We vary the strain along [1-100] under uniaxial stress for Ta3AlC2 (P6_3/mmc). The goal is a uniaxial stress of -2.0 GPa, within 0.4 GPa. The calculations use PET-MAD-S 1.6 in UPET 0.3.1. Only a fixed set of settings is available. These are -2, -1, +1 and +2 %.

The first setting tried is -2 %. It yields -4.5 GPa.

Our value is too low. It is known that more stretching needs more tensile stress. This points to +1 % as the next setting. With +1 %, the value is 1.9 GPa.

By a straight line through the last two points, the target lies at about -0.8 %. We run at -1 %, the nearest setting. This gives -2.0 GPa.

This value is close enough to the target. No further runs are needed.